The task is to find, among 12 crystals that contain carbon, a crystal whose elastic constant C44 lies within 6 GPa of 35 GPa. Candidates are calculated one after the other with PET-OMat-S in UPET 0.3.1. Values of the formation energy for all candidates come from earlier calculations and are shown here.

| candidate | formation energy (eV/atom) |
|---|---|
| Si4PbC5 (P3m1) | 0.2546 |
| VInC2 (P6_3mc) | 0.6397 |
| Ge3C (P-6m2) | 0.5575 |
| ZrTaC2 (P4/mmm) | -0.7996 |
| TiWCN (P3) | -0.5558 |
| HfVCN (P4/mmm) | -0.9576 |
| ZrTiC2 (P6_3mc) | -0.3577 |
| Nb4WCN4 (P3m1) | -0.8199 |
| MoSi2C3 (P6_3mc) | 0.1035 |
| NbW7C8 (Fm-3m) | 0.1661 |
| ThIn4C4 (I4/m) | 0.7307 |
| Sc2CS (P3m1) | -0.8969 |

Since earlier results for crystals that contain carbon show that those with a higher formation energy mostly have a lower elastic constant C44, the formation energy of each candidate offered a guide to where its elastic constant C44 would lie.

ZrTaC2 is calculated first. Its elastic constant C44 is 167 GPa.

This is too high, so a crystal with a higher formation energy is next: VInC2, whose formation energy is 0.6397 eV/atom. It gives 32 GPa.

The crystal therefore meets the condition, and no further candidates need to be checked.